# Screening of point defects in crystals that contain oxygen by defect formation energy

The aim was to find which of 13 point defects in crystals that contain oxygen had a defect formation energy of 9.2 eV, within 0.5 eV. The defect formation energy was calculated with PBEsol in Quantum ESPRESSO 7.5 for one candidate at a time. The table below gives the outward shift of the neighbours of every candidate, as known from previous calculations.

<table>
<tr><th>candidate</th><th>crystal structure</th><th>defect</th><th>mean outward shift of neighbours (Å)</th></tr>
<tr><td>Zr2HfTiO8</td><td>I-4</td><td>Hf-on-Zr antisite (4-fold site), cell of 24 atoms</td><td>0.0</td></tr>
<tr><td>LiTiCrO4</td><td>Imma</td><td>Cr vacancy, cell of 27 atoms</td><td>0.2</td></tr>
<tr><td>AlGa2InO6</td><td>R3</td><td>Ga vacancy (site 2 of 2), cell of 39 atoms</td><td>0.2</td></tr>
<tr><td>MgTiO3</td><td>C2/m</td><td>O vacancy (3-fold site), cell of 29 atoms</td><td>0.2</td></tr>
<tr><td>Ba2SrTi3O9</td><td>P4mm</td><td>Ba vacancy (site 1 of 2), cell of 29 atoms</td><td>0.0</td></tr>
<tr><td>ZnBe3O4</td><td>I-42m</td><td>Zn vacancy, +0.5% biaxial strain in the (001) plane, cell of 31 atoms</td><td>0.1</td></tr>
<tr><td>GeO2</td><td>P3_221</td><td>O vacancy, cell of 26 atoms</td><td>−0.3</td></tr>
<tr><td>WMoPb2O8</td><td>I-4</td><td>O vacancy (next to 1 W), cell of 23 atoms</td><td>−0.2</td></tr>
<tr><td>TiZnO3</td><td>R-3</td><td>Ti vacancy, cell of 39 atoms</td><td>0.2</td></tr>
<tr><td>YScTa2O8</td><td>P2</td><td>Ta vacancy (site 1 of 2), cell of 23 atoms</td><td>0.3</td></tr>
<tr><td>Al3InO6</td><td>R3</td><td>Al vacancy (site 1 of 3), cell of 39 atoms</td><td>0.2</td></tr>
<tr><td>MgZn2O3</td><td>Imm2</td><td>O vacancy (site 1 of 3), +1% biaxial strain in the (100) plane, cell of 29 atoms</td><td>−0.2</td></tr>
<tr><td>Zr3TiO8</td><td>I-42m</td><td>O vacancy (3-fold site), cell of 23 atoms</td><td>0.0</td></tr>
</table>

Earlier results for point defects in crystals that contain oxygen showed that those with a larger outward shift of the neighbours mostly had a higher defect formation energy, and this guided the choice of candidates.

The O vacancy in MgZn2O3 was calculated first, and its defect formation energy was found to be 3.9 eV.

The value lay below the target, so the search moved to a larger outward shift of the neighbours. For the Hf-on-Zr antisite in Zr2HfTiO8, with 0.0 Å, the calculation gave −0.2 eV.

Against the expected tendency, the Hf-on-Zr antisite in Zr2HfTiO8 gave a value further from the target, so the outward shift of the neighbours could not account for everything. Being too low, the result led to the choice of the Ta vacancy in YScTa2O8, a crystal with a larger outward shift of the neighbours of 0.3 Å, which yielded 17.7 eV.

Being too high, the result led to the choice of the Zn vacancy in ZnBe3O4, a crystal with a smaller outward shift of the neighbours of 0.1 Å, which yielded 5.1 eV.

To raise the result, a candidate with a larger outward shift of the neighbours was selected, namely the Ga vacancy in AlGa2InO6 (0.2 Å). It gave 9.5 eV.

This crystal satisfied the requirement of 9.2 eV, and the search closed after five runs.